# Searching sulfur-doped crystals for a target change in volume per atom

The search asks which of 15 sulfur-doped crystals has a change in volume per atom of 4.2 %, within 0.2 %. The change in volume per atom is calculated with PBE in VASP 6.6.1, one candidate at a time.

The following table lists the candidates together with their distance to the site's neighbours, which earlier calculations had already provided.

| candidate | crystal structure | defect | mean distance to neighbours (Å) |
|---|---|---|---|
| RbPb2PBr2 | P-6m2 | S-doped, cell of 24 atoms | 3.084 |
| InAlN2 | R-3m | S-doped, cell of 28 atoms | 2.474 |
| YAl3N4 | P3m1 | S-doped, cell of 32 atoms | 2.288 |
| CrF3 | R-3c | S-doped, cell of 32 atoms | 2.163 |
| Hf4CN3 | Pm-3m | S-doped, cell of 32 atoms | 2.457 |
| Ga3InP4 | R3m | S-doped, cell of 32 atoms | 2.502 |
| NaAgCl2 | P2/m | S-doped, cell of 24 atoms | 2.664 |
| Ti3CN2 | P-3m1 | S-doped, cell of 24 atoms | 2.348 |
| TaC | WC type | S-doped, cell of 36 atoms | 2.443 |
| Zr2CN | P4/mmm | S-doped, cell of 32 atoms | 2.503 |
| BaSrCl2F2 | Imma | S-doped, cell of 24 atoms | 3.217 |
| CaCuF4 | I4/mcm | S-doped, cell of 24 atoms | 2.136 |
| Al6Sb2As3P | Cm | S-doped, cell of 24 atoms | 2.501 |
| YScAl4N6 | Cm | S-doped, cell of 36 atoms | 2.334 |
| Ti3NbAl2C2 | P3m1 | S-doped, cell of 32 atoms | 2.297 |

Since earlier results for sulfur-doped crystals show that those with a larger distance to the site's neighbours mostly have a smaller change in volume per atom, the distance to the site's neighbours served as a guide in choosing the next candidate.

1. The search begins with S-doped NaAgCl2, and the calculation gives -0.6 %.
2. The result is too low. A crystal with a smaller distance to the site's neighbours is chosen next, namely S-doped CaCuF4, with 2.136 Å, and the calculation gives 4.2 %.

This crystal is the one that was looked for, and the search stopped here.